### Biaxial strain in the (11-20) plane as a control on the density of VInC2 (R3m)

Using PBEsol in GPAW, we searched for the biaxial strain in the (11-20) plane giving a density of 5.690 g/cm³ for VInC2 (R3m), to within 0.010 g/cm³. Only the settings 0, +1.5, +3 and +4.5 % were accessible to the calculations.

At 0 %, the first result was 5.782 g/cm³. Because stretching a crystal usually lowers its density, and the value so far was too high, we moved to +1.5 %. It gave 5.689 g/cm³. This was within the tolerance, and the search ended after two runs.